**Control of the transverse strain of Ru (hcp) by strain along [11-20] under uniaxial stress**

This search seeks the strain along [11-20] under uniaxial stress at which the transverse strain of Ru (hcp) equals 0.188 % within 0.030 %, computed with r2SCAN in VASP 6.6.1. Calculations are available only at -1.5, -0.75, +0.75 and +1.5 %.

We begin at +0.75 % and obtain -0.172 %. The result so far is too low. Given that a crystal that is stretched in one direction usually shrinks across it, -0.75 % is run next and yields 0.171 %. This is within tolerance of the target, and no further runs are needed.